## A target band gap among crystals that contain phosphorus

The goal is to find, among 10 crystals that contain phosphorus, a crystal with a band gap of 1.708 eV. A deviation of 0.080 eV is accepted. The band gap of each candidate is computed separately with r2SCAN in the unnamed code. Earlier calculations give the formation energy for every candidate. The following table lists them.

| candidate | structure | formation energy (eV/atom) |
|---|---|---|
| B4AsP3 | R3m | −0.3751 |
| In4AsP3 | R3m | −0.3751 |
| In6Sb3PN2 | Cm | 0.1095 |
| HfCu2P2 | P-3m1 | −0.7133 |
| InPO4 | I4_1/amd | −2.2150 |
| Zn2Sn2SbP3 | C2 | −0.1989 |
| AlP | zinc blende | −0.7488 |
| Al2AsP | P-6m2 | −0.3654 |
| Ga4AsP3 | R3m | −0.5024 |
| Al4AsP3 | R3m | −0.7140 |

Among crystals that contain phosphorus, a higher formation energy mostly goes with a smaller band gap. The search uses this rule to choose the next candidate. The search begins with InPO4, which gives a band gap of 3.973 eV. The result exceeds the target. So we choose AlP, whose formation energy is higher at −0.7488 eV/atom. Its result is 1.927 eV. From a linear estimate through the last two points, the target lies at a formation energy of about −0.5919 eV/atom. Ga4AsP3, at −0.5024 eV/atom, comes closest and returns 1.651 eV. This crystal meets the requirement. The search ends after three runs.